The question here is which of 8 crystals of space group Cmmm has a density of states near the Fermi level of 0.54 states/eV per atom, to within 0.03 states/eV per atom. I calculated the density of states near the Fermi level of the candidates one after another with LDA, using SIESTA 5.4.2. Before these calculations, I had relaxed all structures with PBEsol.

The mean atomic mass of each candidate is already known and is listed in the table below.

| candidate | mean atomic mass (u) |
|---|---|
| TiNbO4 | 34 |
| TaNbMo2 | 116 |
| SrCu2O3 | 44 |
| TiSi | 38 |
| TiNb | 70 |
| MnCo2Pt5 | 144 |
| TiTaO4 | 49 |
| TiVO4 | 27 |

Earlier results for crystals of space group Cmmm show that those with a higher mean atomic mass mostly have a higher density of states near the Fermi level. I used this trend to guide the choice of candidates.

My first calculation was for TiVO4, giving 0.48 states/eV per atom.

The result lies below the target, which calls for a higher mean atomic mass. I took TiNbO4, at 34 u, and its calculation gave 0.56 states/eV per atom.

With this result inside the tolerance, I identified this crystal as the one sought.